Biaxial strain in the (0001) plane as a control on the mean nearest-neighbour distance of Hf6O (P-31c)

The task was to find the biaxial strain in the (0001) plane that brought the mean nearest-neighbour distance of Hf6O (P-31c) to 2.251 Å, within 0.001 Å. Calculations were done with PBEsol in the unnamed code. The search was limited to the settings for which runs were possible, namely -1, 0, +1 and +2 %.

The first run, at 0 %, gave 2.245 Å.

+1 % came next and gave 2.252 Å. It was chosen because the value had been too low and stretching a crystal usually moves its atoms apart.

This met the target of 2.251 Å within the tolerance after two runs in total.